For Sc4InN5 (I4/m), the question is which biaxial strain in the (001) plane brings the mean nearest-neighbour distance to 2.2062 Å, within 0.0020 Å. This is answered by calculations with PBEsol in Quantum ESPRESSO. Runs are limited to -1, 0, +1 and +2 %, and no intermediate settings are available.

We begin at 0 %, which gives 2.1870 Å.

So far the value is too low. It is known that stretching a crystal usually moves its atoms apart. The search therefore moves to +2 %, which gives 2.2075 Å. This agrees with the target of 2.2062 Å within the tolerance, and the search ends after two runs.